Sought: the biaxial strain in the (11-20) plane at which NiAuPdSn (P3m1) has a mean nearest-neighbour distance of 2.513 Å, within 0.002 Å. Calculated with PBEsol in VASP 6.6.1. The available settings are limited to -2.4, -1.2, 0, +1.2 and +2.4 %.

A first run at 0 % yields 2.507 Å. The current value is too low. It is known that stretching a crystal usually moves its atoms apart. The next setting is therefore +2.4 %, giving 2.520 Å. The last two runs, joined by a straight line, put the target at about +1.1 %. The run at +1.2 %, nearest available, gives 2.513 Å. This meets the target within the tolerance. The search ends after three runs.